A screen of crystals of space group Imma for a desired formation energy

This section seeks, among 11 crystals of space group Imma, a crystal whose formation energy equals -3.787 eV/atom to within 0.100 eV/atom, with each candidate calculated in turn using r2SCAN as implemented in VASP 6.6.1. The mean nearest-neighbour distance of each candidate, known from earlier calculations, is listed in the following table.

```
candidate  mean nearest-neighbour distance (Å)
SrTiO3                                    2.10
LaAlO3                                    2.02
YAlO3                                     1.96
La2AsN                                    2.82
LaYZr2O7                                  2.15
NbSbTe4                                   2.84
Cd3SnTe4                                  3.04
AlCuIr                                    2.46
ScAlO3                                    1.91
InRuPb                                    2.80
TiSnSe4                                   2.61
```

For crystals of space group Imma, earlier results indicate that a larger mean nearest-neighbour distance mostly comes with a higher formation energy. This relation is used to direct the search.

The search opens with Cd3SnTe4, for which the formation energy comes to -0.374 eV/atom. With the value too high, the next choice is LaYZr2O7, which has a smaller mean nearest-neighbour distance of 2.15 Å and gives -3.852 eV/atom. This crystal is therefore the one that was sought, and the search ends here.